## Target bulk modulus for CuI (zinc blende): search over pressure

The aim is to find the pressure at which the bulk modulus of CuI (zinc blende) reaches 53.8 GPa, within 0.5 GPa. This is determined by calculations with PET-OMAD-S in UPET 0.3.1. Calculations are available only at the following settings: 0, 0.5, 1 and 2 GPa.

At 0.5 GPa, the first run yields 51.3 GPa. This is below the target, and a single run does not show which way to go, so a second run is made at 1 GPa. It gives 53.8 GPa. This is within the tolerance, and the search was stopped after two runs.